Tuning the lattice parameter c of KLaS2 (R-3m) by pressure

At which pressure does the lattice parameter c of KLaS2 (R-3m) come to 21.015 Å, within 0.050 Å? The question is addressed by calculations with PBEsol, carried out in VASP 6.6.1. Calculations are available only at 0, 1.5, 3 and 4.5 GPa, so the question can be answered only for these settings.

For the first run, at 0 GPa, the value obtained is 21.698 Å.

It is known that pressure usually shortens the lattice parameters. With the current value too high, the search therefore continues at 3 GPa, where the result is 21.014 Å.

In total two runs were needed, as this result falls within the tolerance.